### The volume per atom of WMoTe4 (P-6m2) as a function of biaxial strain in the (0001) plane

For WMoTe4 (P-6m2), which biaxial strain in the (0001) plane brings the volume per atom to 26.201 Å³, give or take 0.100 Å³? We find out by running rev-vdW-DF2 in Quantum ESPRESSO 7.5. Only the settings -3, -1.5, 0, +1.5 and +3 % can actually be computed here.

We start at 0 % and get 25.651 Å³. The current value is too low. From physics, stretching a crystal usually gives it more volume, so the search moves on to +3 %. The result is 26.801 Å³. Drawing a straight line through the last two results, we expect the target at about +1.4 %. At +1.5 %, the nearest setting we can use, the result is 26.229 Å³. The run at +1.5 % gives 26.229 Å³, close enough to 26.201 Å³, and we stop after three runs.